## Tuning the maximum gap near the Fermi level of CO2 (Ima2) through the share of O replaced by P

The aim is to find the share of O replaced by P at which the maximum gap near the Fermi level of CO2 (Ima2) reaches 2.474 eV, within 0.060 eV. Calculations with LDA in SIESTA 5.4.2 are used to answer this. All structures used here had first been relaxed with PBEsol. At settings other than 0, 4.17, 6.25 and 12.5 %, no runs could be done.

The search begins at 0 %, and the result there is 6.939 eV. With the first run at the limit of the range and its value too high, only the settings on the far side were left to try. 4.17 % came next and gave 3.140 eV.

The direction was right, but the step was too small. A run further on, at 12.5 %, gives 2.471 eV. The difference from the target is within the tolerance, and the search was complete after three runs.